This memo sets out a search for the pressure giving InI (Cmcm) a lattice parameter c of 4.690 Å within 0.010 Å, using PBEsol calculations in Quantum ESPRESSO. Only the settings 0, 1, 2, 3 and 4 GPa are available for calculation.

At 4 GPa the result is 4.457 Å.

Because pressure usually shortens the lattice parameters, a value that is too low points towards 2 GPa. That setting is run next and yields 4.551 Å.

A straight line through the last two runs suggests -1.0 GPa. The nearest setting that can be used is 0 GPa, giving 4.685 Å.

That is close enough to the target, and the search stops at this point.